# Matching a wanted band gap within a set of crystals that contain phosphorus

Target: a band gap of 1.201 eV, with a tolerance of 0.080 eV. Candidates: 8 crystals that contain phosphorus. Each is calculated in turn with GLLB-SC in GPAW. Structural relaxation was done beforehand, with PBE.

The mean atomic mass of each candidate is already known and listed below:

| candidate | structure | mean atomic mass (u) |
|---|---|---|
| GaPO4 | I-4 | 27.45 |
| Al3GaIn2P2N4 | P1 | 41.52 |
| AlIn3As2P2 | Pmm2 | 72.90 |
| Ca2PF | R-3m | 32.53 |
| SrPbPI | Pmm2 | 113.17 |
| Al2SbP | R3m | 51.67 |
| Al2GaInP4 | P-42m | 45.30 |
| AlInP2 | R3m | 50.94 |

Earlier results for crystals that contain phosphorus show that those with a higher mean atomic mass mostly have a smaller band gap. We use this to guide the choice.

The first candidate is Al3GaIn2P2N4, with a band gap of 2.431 eV. The value is above the target. A higher mean atomic mass is therefore sought, and AlInP2 (50.94 u) is calculated next, giving 2.452 eV. AlInP2 does not follow the rule of thumb: its result lies further from the target. Other things besides the mean atomic mass matter, and the search continues. Since the value is too high, I move to AlIn3As2P2, whose mean atomic mass is higher at 72.90 u. The result is 1.044 eV. The result is below the target, which points to a crystal with a lower mean atomic mass. For Al2SbP, with a mean atomic mass of 51.67 u, the value obtained is 1.240 eV. The value is within the tolerance, so the search ends with this crystal after four runs.